Calculations with PBEsol in Quantum ESPRESSO are used to find a suitable strain along [100] under uniaxial stress for Nb3AlPtMo3 (Pmm2). The target is a volume per atom of 15.834 Å³. The tolerance is 0.010 Å³. Only the settings -3, -2, -1 and 0 % are available for runs.

A first calculation is made at 0 %. It returns 15.912 Å³. The current value is too high. It is known that stretching a crystal usually gives it more volume. The search therefore moves to -2 %, which gives 15.753 Å³. The last two results define a straight line. This line meets the target at about -1.0 %. The next run uses the nearest setting, -1 %, and gives 15.832 Å³. This meets the tolerance. The workflow ends the search.